The biaxial strain in the (0001) plane at which the density of ZrHf2Se6 (P-3m1) reaches 6.929 g/cm³, within 0.010 g/cm³, is sought by calculations with PBE+D3(BJ) in VASP. No settings other than -0.8, 0, +0.8 and +1.6 % can be used for runs.

The first run, at -0.8 %, gives 7.106 g/cm³. Because stretching a crystal usually lowers its density, and the value so far is too high, the search was moved to +0.8 %. A value of 6.925 g/cm³ was found. The result is close enough to 6.929 g/cm³, so the search is ended. In total, two runs were made. Exactly 6.929 g/cm³ is estimated, by interpolation, to be reached at about +0.765 %.